The target is a maximum zone-centre phonon frequency without LO shift of 557.6 cm⁻¹, within 10.0 cm⁻¹, among 9 crystals that contain hafnium. We evaluate the candidates singly with PBEsol in VASP. From earlier calculations, the bulk modulus of each candidate is known:

| candidate | structure | bulk modulus (GPa) |
|---|---|---|
| HfSi | Cmcm | 162.98 |
| HfTi2SnO8 | P2 | 184.48 |
| HfTiC2 | P4/nmm | 254.81 |
| ZrHfO4 | P-4m2 | 198.76 |
| HfTi2C3 | I4/mmm | 256.55 |
| HfRuSi | half-Heusler | 167.19 |
| Hf2AlN | R-3m | 160.38 |
| HfVCN | P4/mmm | 279.79 |
| YHfN2 | R-3m | 228.14 |

Earlier results for crystals that contain hafnium show that those with a higher bulk modulus mostly have a higher maximum zone-centre phonon frequency without LO shift. This guides the choice of candidates. HfTiC2 comes first and gives 691.0 cm⁻¹. The result exceeds the target. We therefore pick YHfN2, whose bulk modulus is lower at 228.14 GPa, and obtain 564.0 cm⁻¹. This crystal meets 557.6 cm⁻¹, and the search concludes.